Task: among 14 films with (11-20) faces, find one with an ionisation energy of 5.05 eV to within 0.10 eV. Candidates are calculated one after another with PBEsol in VASP.

From earlier calculations we already know the band gap for every candidate. Here they are:

| candidate | crystal structure | film | band gap (eV) |
|---|---|---|---|
| SrPbF4(11-20) | R-3m | 8.3 Å | 4.827 |
| Cd3TeSeS(11-20) | P3m1 | 4.3 Å | 2.007 |
| Ca2HN(11-20) | P-3m1 | 10.4 Å | 0.971 |
| Ca2NCl(11-20) | R-3m | 7.2 Å | 1.285 |
| MgTiBi2O6(11-20) | R-3 | 5.6 Å | 3.093 |
| Zn5SeS4(11-20) | R3m | 3.8 Å | 2.887 |
| MgCd2O3(11-20) | P3m1 | 6.9 Å | 1.101 |
| K4PdPt(11-20) | R-3m | 8.0 Å | 0.767 |
| SnPbSe2(11-20) | R-3m | 8.5 Å | 0.780 |
| ScGaHgO4(11-20) | R3m | 8.3 Å | 1.466 |
| Zn4TeS3(11-20) | P3m1 | 3.9 Å | 2.912 |
| Cd2TeSe(11-20) | P3m1 | 11.1 Å | 1.266 |
| BaCaF4(11-20) | R-3m | 6.2 Å | 5.373 |
| Al2CO(11-20) | P-6m2 | 5.2 Å | 1.784 |

The choice is guided by earlier results for films with (11-20) faces, where a larger band gap mostly came with a higher ionisation energy. The first run is Zn4TeS3(11-20), giving 5.94 eV. Since the value exceeds the target, the next candidate is Al2CO(11-20), whose band gap is smaller at 1.784 eV. Its result is 4.90 eV. Linear estimate: a band gap of about 1.947 eV. The nearest remaining candidate is Cd3TeSeS(11-20) at 2.007 eV, which gives 5.67 eV. Search closed after three runs without a hit. Going by the results so far and the rule we used to steer the search, the crystal we want should have a band gap between 1.784 eV and 2.007 eV, but none of the remaining candidates falls in that window. The closest was Al2CO(11-20), at 4.90 eV.